Search among crystals that contain carbon for a set density

There are 13 crystals that contain carbon. We need one with a density of 4.98 g/cm³ within 0.20 g/cm³. Each candidate is run separately with PBEsol in SIESTA.

Known mean atomic mass for all candidates:

```
candidate,structure,mean atomic mass (u)
Nb2W2CN3,Cmmm,75.94
SiSnPbC,Pm,91.50
BaHfCCl,R3m,90.82
Nb5CN4,R-3m,53.26
GaMo2C,P6_3/mmc,68.41
Ti4AlGeC2,P-6m2,39.39
Ta3Si3C5,Cm,62.47
Nb2CN,Imm2,52.96
Zr4HfC2O3,R-3m,61.54
CsCSN,Pnma,47.75
Na2TlBC2,P-6m2,47.53
AgBC,P6_3/mmc,43.56
Zr5CN4,R-3m,52.42
```

Earlier results on crystals that contain carbon are used here. In that group, the density is mostly higher where the mean atomic mass is higher. AgBC is calculated first and gives 7.10 g/cm³. Too high, so we look for a lower mean atomic mass. Ti4AlGeC2 has 39.39 u. It gives 4.88 g/cm³. That matches the target of 4.98 g/cm³. This is the crystal sought.